Finding the biaxial strain in the (001) plane for a set density in FeCoCuPd (Pmmm)

At which biaxial strain in the (001) plane does the density of FeCoCuPd (Pmmm) come to 10.020 g/cm³, within 0.030 g/cm³? Calculations with PBEsol in GPAW 26.7.0 answer this. Runs are possible at -3, -1.5, 0, +1.5 and +3 % only.

At 0 %, the first calculation gives 9.721 g/cm³. The current value is too low. It is known that stretching a crystal usually lowers its density. This points the search to −1.5 %, and the run there gives 9.864 g/cm³. A linear estimate from the last two runs puts the target near −3.1 %. The run at −3 %, the closest setting available, gives 10.022 g/cm³. The value falls within the tolerance of the target, which ends the search.

The following table gives all runs in the order in which they were made.

| strain (%) | density (g/cm³) |
|---|---|
| 0 | 9.721 |
| −1.5 | 9.864 |
| −3 | 10.022 |